## Target density: a search over crystals of two elements

Which of 14 crystals of two elements has a density of 2.9 g/cm³, within 0.2 g/cm³? The density is calculated one candidate at a time with PBE+D4 in CP2K.

We already have the mean atomic mass for every candidate, as follows.

```
candidate     structure  mean atomic mass (u)
CdSe        zinc blende                  95.7
NaCl          rock salt                  29.2
ZnF2             rutile                  34.5
Li2Se      antifluorite                  31.0
Al4Ag            I4/mmm                  43.2
BP          zinc blende                  20.9
AgI           rock salt                 117.4
CaGa5             F-43m                  64.8
InSe           P6_3/mmc                  96.9
BaSe          rock salt                 108.2
GaSb        zinc blende                  95.7
InTe              P-6m2                 121.2
ZnO           rock salt                  40.7
BAs         zinc blende                  42.9
```

For crystals of two elements, a higher mean atomic mass mostly goes with a higher density. The choice of candidate follows this.

The search begins with NaCl. The calculated density is 2.1 g/cm³.

The value is below the target, so we pick a higher mean atomic mass. Al4Ag has 43.2 u and gives 4.5 g/cm³.

Linear estimate: a mean atomic mass of about 33.9 u. Nearest candidate left: ZnF2, with 34.5 u. Result: 4.7 g/cm³.

ZnF2 did not follow the expected trend. Its result moved away from the target, so the mean atomic mass does not explain everything. The search continues. To bring the value down, a crystal with a lower mean atomic mass is chosen. This is Li2Se (31.0 u), which gives 2.9 g/cm³.

That is within the tolerance, so this crystal is the one sought. The search took four runs.